Exercise: adjusting the biaxial strain in the (0001) plane to set the maximum zone-centre phonon frequency without LO shift of Na3P (P6_3/mmc)

At what biaxial strain in the (0001) plane does the maximum zone-centre phonon frequency without LO shift of Na3P (P6_3/mmc) reach 263.8 cm⁻¹, to within 2.0 cm⁻¹? We answer this with calculations using PBEsol in SIESTA. The set of available settings is limited to -2, -1, 0, +1 and +2 %.

A first run at 0 % yields 241.4 cm⁻¹. Since the value is too low and one run cannot indicate the direction, we try +2 % next. This gives 223.6 cm⁻¹. A straight line through the last two runs reaches the target at about -2.5 %. The nearest available setting is -2 %, which gives 262.4 cm⁻¹. This result is close enough to the target, so no further runs are needed.